# Finding the pressure that gives Cu3Au (Cu3Au type) a chosen density

Using LAMMPS with EAM, we search for the pressure at which Cu3Au (Cu3Au type) reaches a density of 12.94 g/cm³, within 0.03 g/cm³. Calculations are available only at the following settings: 0, 4, 8 and 12 GPa.

The first run, at 0 GPa, gives 12.35 g/cm³. The value so far is too low. Since pressure raises the density, the next setting should lie on the side this indicates, so we try 4 GPa. It gives 12.58 g/cm³. Taking the last two runs and joining them with a straight line, we expect the target at roughly 10.3 GPa. The closest available setting, 12 GPa, gives 12.95 g/cm³. This is within the tolerance of the target, so the search ends here.